The task is to find which of 10 crystals that contain technetium has a net spin moment per atom of 0.4 μB, within 0.1 μB. We calculate the net spin moment per atom one candidate at a time with PBE+U in VASP.

For each candidate, the volume per atom is known from earlier calculations and appears in the following table.

| candidate | volume per atom (Å³) |
|---|---|
| Gd2Mg17Tc4 (I-42m) | 22.37 |
| Ni2Tc2O7 (I4_1/amd) | 11.31 |
| VMnTc2O8 (Cmcm) | 10.93 |
| Fe2Tc2O7 (I4_1/amd) | 11.58 |
| Ba2MnTcO6 (I4/mmm) | 13.89 |
| EuTcGe (Pnma) | 20.68 |
| Eu2ReTc3 (P6_3/mmc) | 19.26 |
| Co2TcO4 (Imma) | 11.32 |
| Gd2GaTc (P6_3cm) | 22.74 |
| Mn2Tc2O7 (I4_1/amd) | 11.70 |

For crystals that contain technetium, earlier results link a larger volume per atom to a larger net spin moment per atom in most cases, and the search follows this trend. The search begins with Gd2GaTc. Its net spin moment per atom comes out at 3.6 μB. Too high. The next choice is VMnTc2O8, with a smaller volume per atom of 10.93 Å³, and it returns 0.5 μB. This crystal fits the target of 0.4 μB, and the search stops here.